Using LDA in GPAW 26.7.0, we searched for the pressure giving a lattice parameter a of 4.3681 Å for CdPtH6 (R-3), to within 0.0090 Å. Runs were possible only at 0, 1.5, 3 and 6 GPa.

We started at 1.5 GPa, which gave 4.4197 Å. Because pressure usually shortens the lattice parameters, and the value so far was too high, we moved to 3 GPa. It gave 4.3701 Å. It was within the tolerance, so the search stopped there.